The aim is to determine the pressure for which Cs2O (R-3m) attains an effective hole mass of 1.01 mₑ, within a tolerance of 0.05 mₑ. The calculations are carried out in Quantum ESPRESSO 7.5 with PBEsol. Calculations are available only at the following settings: 0, 2, 4 and 6 GPa.

A first calculation at 0 GPa returns 2.22 mₑ. At the extreme setting used first, the value was too high. This leaves only the settings on one side to be tried. The run at 2 GPa gives 1.34 mₑ. Although the last step brought the value closer to the target, it was insufficient, and a run at 4 GPa, further along, follows. It yields 1.12 mₑ. The last step moved the value in the right direction but not far enough, so the next run is made further on, at 6 GPa. It gives 0.99 mₑ. This value meets the target of 1.01 mₑ within the tolerance, which concludes the search.

For reference, all runs are summarised below in chronological order.

```
pressure (GPa)	hole mass (mₑ)
0	2.22
2	1.34
4	1.12
6	0.99
```